### Finding the biaxial strain in the (010) plane that gives Zn3HgSe2S2 (Amm2) a chosen density

Calculations with MACE-MPA-0+D3(BJ) in MACE 0.3.16 are used to find the biaxial strain in the (010) plane at which Zn3HgSe2S2 (Amm2) has a density of 5.602 g/cm³. A deviation of up to 0.009 g/cm³ is accepted. Only -1, 0, +1 and +2 % are possible as settings for the runs.

Starting at 0 %, the calculation gives 5.663 g/cm³. The current result is too high, and stretching a crystal usually lowers its density. The search therefore continues with +1 %, which gives 5.599 g/cm³. That meets the target within the tolerance, so the search finishes with two runs.